**Tuning the lattice parameter c of LaCu2 (P6/mmm) through the pressure**

To find the pressure at which LaCu2 (P6/mmm) attains a lattice parameter c of 3.6931 Å, within 0.0080 Å, we performed a series of PBEsol calculations with VASP. Since runs are possible only at 0, 1.5, 3, 4.5 and 6 GPa, the answer is restricted to these values.

We began at 0 GPa, where the calculation yields 3.7408 Å.

It is known that pressure usually shortens the lattice parameters. As the current result was too high, this pointed to 1.5 GPa as the next setting, and the run there gave 3.6919 Å.

This result, 3.6919 Å at 1.5 GPa, lies within the tolerance of the target, so the search ends after two runs.